**Finding a crystal with a set formation energy among crystals of space group P4/mmm that contain selenium**

The aim is to find, among 12 crystals of space group P4/mmm that contain selenium, a crystal with a formation energy of −0.84 eV/atom, to within 0.03 eV/atom. Each candidate is calculated in turn with PBEsol in the unnamed plane-wave code. Below, I list the known mean atomic mass of every candidate.

| candidate | mean atomic mass (u) |
|---|---|
| KLaZr2Se6 | 83 |
| Zn2In2Se3S | 79 |
| KNaTa2Se6 | 90 |
| Mg5ZnSe6 | 55 |
| CdPbSeS | 108 |
| SnPbTeSe | 133 |
| SnPbSeS | 109 |
| CdSnSe2 | 97 |
| ZnPd5Se | 97 |
| PtGeTeSe | 119 |
| Mg2ZnCdSe4 | 68 |
| CaGe3Se2S2 | 60 |

I rely on a trend from earlier results for crystals of space group P4/mmm that contain selenium: those whose mean atomic mass is higher mostly have a formation energy that is higher. I start with SnPbTeSe, which gives −0.38 eV/atom. The result is above the target. Next is CdSnSe2, whose mean atomic mass is lower at 97 u. It gives −0.46 eV/atom. Too high. I pick Mg2ZnCdSe4, with a lower mean atomic mass of 68 u, and get −0.83 eV/atom. It matches the target of −0.84 eV/atom, and I stop after three runs.